Which of 11 crystals of space group P6/mmm has a density of 20.96 g/cm³, within 0.60 g/cm³? We calculate the density for one candidate at a time, with revPBE in VASP.

The table gives the known mean atomic mass of each candidate.

| candidate | mean atomic mass (u) |
|---|---|
| W | 183.8 |
| Ca | 40.1 |
| Pd | 106.4 |
| Ta | 180.9 |
| Sb | 121.8 |
| Ti | 47.9 |
| Sr | 87.6 |
| La | 138.9 |
| Cu | 63.5 |
| Al | 27.0 |
| Ir | 192.2 |

Among crystals of space group P6/mmm, a higher mean atomic mass mostly goes with a higher density. Earlier results show this. It guides our choice.

The first candidate is Al. Its density comes out as 2.57 g/cm³. This is too low. So we pick a crystal with a higher mean atomic mass: Ir, with 192.2 u. It gives 21.10 g/cm³. It is within the tolerance, so the search ends with this crystal.